## Selecting a crystal with a prescribed band gap from crystals of four elements

The task is to identify which of 11 crystals of four elements reaches a band gap of 1.498 eV within 0.070 eV. Calculations with PBE in CP2K treat one candidate at a time. Structural relaxation preceded these calculations and was performed with r2SCAN. The candidates and their known mean atomic mass are listed in the table below.

| candidate | mean atomic mass (u) |
|---|---|
| K2TeOF4 (Cmcm) | 37 |
| ZrWMo2Si4 (Pmm2) | 72 |
| Ba3HfSn2O9 (P4/mmm) | 65 |
| MgSc2PbO6 (Imm2) | 42 |
| Pd2Pt2Si3Ge (Pm) | 95 |
| Sc2TiFeO6 (Amm2) | 29 |
| YGa6InN8 (C2/m) | 46 |
| ZnCd2WN4 (Pc) | 66 |
| Nb2Ge2SnC (I-4m2) | 77 |
| CsRb3Pt2Cl12 (P-4m2) | 67 |
| ZnCdHgS3 (Cm) | 79 |

For crystals of four elements, earlier results indicate that the mean atomic mass and the band gap mostly move in opposite directions: a higher mean atomic mass tends to accompany a smaller value of band gap. The choice of candidates follows this.

The first candidate is Nb2Ge2SnC, with a band gap of 0.000 eV. This result is too low, so the next candidate has a lower mean atomic mass: Ba3HfSn2O9, with 65 u. It gives 1.501 eV. The crystal therefore meets the requirement, and no further candidate is examined.